Matching a set minimum direct gap among crystals that contain nitrogen

This search goes through 12 crystals that contain nitrogen, one at a time, until one shows a minimum direct gap of 0.77 eV within 0.08 eV. Method: LAK in VASP. Geometries come from an earlier relaxation with PBE.

The mean atomic mass is already known for every candidate and is listed below.

```
candidate,structure,mean atomic mass (u)
Ga4InN5,R3m,46
Al5GaIn2N8,P3m1,34
Sc2InN3,Immm,41
AlIn3N4,Pmm2,53
Y2Sc2InN5,R3m,45
InAlN2,Pmn2_1,42
Si2Ge3SnN8,Pm,36
Y3GaN4,P3m1,49
Sn3N4,P31c,59
Sr2LaTaN4,C2/m,69
AlB3N4,P3m1,14
Si2PbN4,I-42d,46
```

Among crystals that contain nitrogen, a higher mean atomic mass has mostly gone with a smaller minimum direct gap in earlier results, so that guides which candidate to try.

The first candidate is Si2Ge3SnN8. Its minimum direct gap comes out as 2.82 eV. The value lies above the target. A higher mean atomic mass is called for, and Sn3N4, at 59 u, gives 0.79 eV. This is the crystal sought, and the search ends.